# Candidates among crystals of space group C2/m for a required minimum direct gap

Which of 13 crystals of space group C2/m has a minimum direct gap of 2.64 eV, within 0.20 eV? The minimum direct gap is calculated with LDA in GPAW 26.7.0, one candidate at a time. Structural relaxation was carried out in advance with r2SCAN.

The following table gives the mean atomic mass, already known, for every candidate.

```json
[
  {"candidate": "Pb10SeS9", "mean atomic mass (u)": 121.98},
  {"candidate": "ScGa2In3N6", "mean atomic mass (u)": 51.08},
  {"candidate": "Y4SiO8", "mean atomic mass (u)": 39.36},
  {"candidate": "Sc2Sn2O7", "mean atomic mass (u)": 39.94},
  {"candidate": "Ge3PbO8", "mean atomic mass (u)": 46.09},
  {"candidate": "Sn2SO5", "mean atomic mass (u)": 43.68},
  {"candidate": "ZrO2", "mean atomic mass (u)": 41.07},
  {"candidate": "MoPb2O5", "mean atomic mass (u)": 73.79},
  {"candidate": "Lu2Si2O7", "mean atomic mass (u)": 47.10},
  {"candidate": "Sc2Si2O7", "mean atomic mass (u)": 23.46},
  {"candidate": "Pb2SeS", "mean atomic mass (u)": 131.36},
  {"candidate": "Sc2O3", "mean atomic mass (u)": 27.58},
  {"candidate": "Sc2Ge2O7", "mean atomic mass (u)": 31.56}
]
```

The choice is guided by earlier results for crystals of space group C2/m, in which the minimum direct gap is mostly smaller where the mean atomic mass is higher.

The first candidate is Lu2Si2O7, and its minimum direct gap comes out as 4.54 eV. The value exceeds the target. Next, MoPb2O5 is chosen for its higher mean atomic mass (73.79 u), and 2.80 eV is obtained. This crystal is accordingly taken as the one that was looked for, and no further crystals are examined.